The question is which of 14 crystals that contain indium reaches a transverse speed of sound of 0.7 km/s, with a tolerance of 0.1 km/s. Candidates are calculated individually with PET-MAD-S 1.6 in UPET.

Each candidate's mean atomic mass is known beforehand and is given in the table below.

<table>
<tr><th>candidate</th><th>mean atomic mass (u)</th></tr>
<tr><td>GaInSb2 (P-4m2)</td><td>107.0</td></tr>
<tr><td>InCuAgSn (Pm)</td><td>101.2</td></tr>
<tr><td>Sc2Al3InN6 (Amm2)</td><td>30.8</td></tr>
<tr><td>CaMgInAgSe4 (I-4)</td><td>75.4</td></tr>
<tr><td>Ga3In3Sb5As (Cm)</td><td>103.1</td></tr>
<tr><td>In3Au2Pd (R3m)</td><td>140.8</td></tr>
<tr><td>InBSbP (R3m)</td><td>69.6</td></tr>
<tr><td>In2Cu2SeS3 (C2)</td><td>66.5</td></tr>
<tr><td>Ga4In4Sb7As (Pm)</td><td>104.1</td></tr>
<tr><td>Al2Ga2InAs5 (Imm2)</td><td>68.3</td></tr>
<tr><td>Mg4AlIn3 (R-3m)</td><td>58.6</td></tr>
<tr><td>Ga2InHg3C3 (P-62m)</td><td>99.1</td></tr>
<tr><td>Sc2InF9 (Cmmm)</td><td>31.3</td></tr>
<tr><td>MgIn2SnAs4 (Aem2)</td><td>84.0</td></tr>
</table>

The candidates are crystals that contain indium. For such crystals that contain indium, earlier results link a higher mean atomic mass with a lower transverse speed of sound in most cases. The choice relies on this link. GaInSb2 is calculated first and gives 2.1 km/s. Above target. Next is In3Au2Pd, chosen for its higher mean atomic mass (140.8 u), with the result 0.7 km/s. With this result the target of 0.7 km/s is met, and the search stops after two runs.